A value of the biaxial strain in the (10-10) plane is looked for at which the minimum direct gap of TeO3 (R-3c) lies within 0.020 eV of 1.500 eV. The calculations are done in the unnamed code with PBEsol. It should be kept in mind that runs are possible at -1.6, -0.8, 0, +0.8 and +1.6 % and at no other settings.

The first run is made at 0 %, and a value of 1.403 eV is obtained.

This value is too low. From a single run it cannot be told in which direction to go, so a second run is made at +0.8 %. It gives 1.303 eV.

A linear estimate from the last two runs puts the target at about -0.78 %. Since the nearest setting that can be used is -0.8 %, the next run is made there. It gives 1.487 eV.

The required accuracy has been reached, and the search is finished with three runs.